The question is which of 9 films with (11-20) faces has an electron affinity of 3.73 eV, within 0.03 eV. The electron affinity is calculated with PBE+D3 in GPAW 26.7.0, one candidate at a time. The crystal structures had been relaxed with PBEsol before these calculations. Known values of the band gap from earlier calculations are listed for all candidates.

```
candidate          crystal structure   film  band gap (eV)
Hg2AsI(11-20)                    R3m  9.0 Å          1.395
Mg2ZnCdO4(11-20)                P3m1  5.0 Å          1.819
GaBSb2(11-20)                   P3m1  4.0 Å          0.896
AlGa2SbP2(11-20)                P3m1  6.0 Å          0.212
ZnGeAsP(11-20)                   R3m  7.8 Å          0.421
GaAlSb2(11-20)                   R3m  8.7 Å          0.652
AlInSbAs(11-20)                  R3m  6.5 Å          0.247
CdZnS2(11-20)                   P3m1  7.9 Å          2.183
AlGa2SbAs2(11-20)               P3m1  8.3 Å          0.854
```

Guide for the search: earlier results for films with (11-20) faces. In these, the electron affinity is mostly smaller where the band gap is larger.

Run 1: GaBSb2(11-20). Result: 3.92 eV. Too high. The next pick is Hg2AsI(11-20), whose band gap is larger, at 1.395 eV. It gives 3.73 eV. The condition is fulfilled by this crystal. No further candidates are examined.